This section looks for a mean nearest-neighbour distance of 2.74 Å, within 0.03 Å, among 12 crystals that contain yttrium. We compute the mean nearest-neighbour distance of each candidate separately, with optB88-vdW in CP2K 2026.2.

For all candidates, the mean atomic mass is known in advance. It is given below.

| candidate | mean atomic mass (u) |
|---|---|
| YPt3 (Cu3Au type) | 169 |
| Cs2NaYCl6 (Fm-3m) | 59 |
| CaYScTe2Se2 (P2/m) | 84 |
| YPt2Sn (Heusler) | 149 |
| Y3AlC (Pm-3m) | 61 |
| YScAlN3 (P3m1) | 34 |
| YHfCu2Si4 (P4mm) | 63 |
| Y4As2S3 (P-6m2) | 67 |
| YSc2InN4 (Pmmm) | 44 |
| YNbCu2Si4 (P4mm) | 53 |
| YCd3 (Fm-3m) | 107 |
| YB6 (Pm-3m) | 22 |

The choice follows a trend seen in earlier results for crystals that contain yttrium. Those with a higher mean atomic mass mostly have a larger mean nearest-neighbour distance.

1. For Y3AlC, the first candidate, the mean nearest-neighbour distance is 2.64 Å.
2. Too low. The next candidate should have a higher mean atomic mass. Y4As2S3, at 67 u, gives 2.75 Å.

This meets the target of 2.74 Å, so the search ends here.